### A screen of point defects in crystals that contain nitrogen by change in volume per atom

Among 10 point defects in crystals that contain nitrogen, the question is which has a change in volume per atom of 6.3 %, within 0.3 %. To answer it, candidates are calculated in turn with PBEsol in Quantum ESPRESSO.

For each candidate, the distance to the site's neighbours is already known from previous calculations:

| candidate | crystal structure | defect | mean distance to neighbours (Å) |
|---|---|---|---|
| Zr2HfN3 | P-6m2 | 16.7% W | 2.207 |
| HfTiN2 | P-3m1 | 5.56% C | 2.208 |
| AlIn2AsN2 | Pm | Pb-doped, cell of 24 atoms | 2.512 |
| ScAl2GaN4 | P3m1 | Si-doped, cell of 32 atoms | 1.799 |
| Ge3N4 | I-43d | Al-doped, cell of 28 atoms | 1.865 |
| Al3P2N | C222 | Si-doped, cell of 24 atoms | 2.429 |
| Nb2CN | Amm2 | O-doped, cell of 24 atoms | 2.344 |
| YGa2InN4 | I-4 | Hf-doped, cell of 32 atoms | 2.079 |
| Ti6CN5 | P2/m | 8.33% V | 2.095 |
| ZnSiN2 | R3m | B-doped, cell of 28 atoms | 1.431 |

Within point defects in crystals that contain nitrogen, the change in volume per atom has mostly been larger where the distance to the site's neighbours is larger, according to earlier results. This rule, limited to point defects in crystals that contain nitrogen, steers the choice of candidates. We begin with Pb-doped AlIn2AsN2. Its change in volume per atom comes out as 7.3 %. That is too high, so the next candidate has a smaller distance to the site's neighbours: Si-doped Al3P2N, with 2.429 Å. It gives 6.3 %. This crystal is the one that was looked for, so the search ends here.